At what pressure does AlSb (zinc blende) reach an elastic constant C12 of 52.81 GPa, to within 2.00 GPa? I run PET-OMAD-S calculations in UPET 0.3.1 to answer that. I can run the calculations at 0, 2, 4 and 6 GPa and at no other settings.

My first run is at 0 GPa. It gives 34.00 GPa. A value below the target came from the very first run, which used an extreme setting. Only the settings on the opposite side are left, and 4 GPa is tried next, giving 54.09 GPa. This meets the target 52.81 GPa within the tolerance, so no further runs are needed. Interpolating between the runs, exactly 52.81 GPa would come at about 3.75 GPa.